## Setting the strain along [0001] under uniaxial stress to obtain a given volume per atom for GdCo3B2 (P6/mmm)

For GdCo3B2 (P6/mmm), we search for the strain along [0001] under uniaxial stress that gives a volume per atom of 10.59 Å³, within 0.01 Å³, using PBEsol as implemented in VASP 6.6.1. We compute this quantity only at -3, -1.5, 0, +1.5 and +3 %.

The first run, at -1.5 %, gives 10.53 Å³. So far the value is too low. The known trend that stretching a crystal usually gives it more volume points toward 0 %, and the run there produces 10.59 Å³. With this value inside the tolerance around the target of 10.59 Å³, the search concludes.